Which of 11 crystals that contain gallium has an effective electron mass of 0.311 mₑ, to within 0.010 mₑ? Calculations with revPBE in GPAW, one candidate at a time, answer this. Before these calculations, all structures had been relaxed using PBEsol.

Earlier calculations provide the minimum direct gap for every candidate, shown here.

```
candidate           minimum direct gap (eV)
Ga3As2P (Imm2)                        1.058
AlGaInP3 (P3m1)                       1.264
AlGa4InN6 (P3m1)                      1.111
Al4GaIn7N12 (P3m1)                    0.533
Ga5As3P2 (Cm)                         1.130
Ga6SbAsP4 (Pm)                        0.611
AlGa2SbP2 (Imm2)                      0.859
ScAl2GaN4 (Pm)                        3.452
AlGa2As3 (Imm2)                       1.074
YAl4GaN6 (Cm)                         3.041
Al2GaInO6 (Cm)                        3.140
```

Previous results for crystals that contain gallium point to a trend: a larger minimum direct gap mostly comes with a larger effective electron mass. The search follows this trend.

Starting with Al4GaIn7N12, the result is 0.089 mₑ.

The value falls short of the target, which points to a larger minimum direct gap. The next candidate is YAl4GaN6, with 3.041 eV, giving 0.272 mₑ.

Too low, then, so we look for a larger minimum direct gap and pick ScAl2GaN4 (3.452 eV). The result is 0.319 mₑ.

ScAl2GaN4 meets the target with 0.319 mₑ, after three runs in all.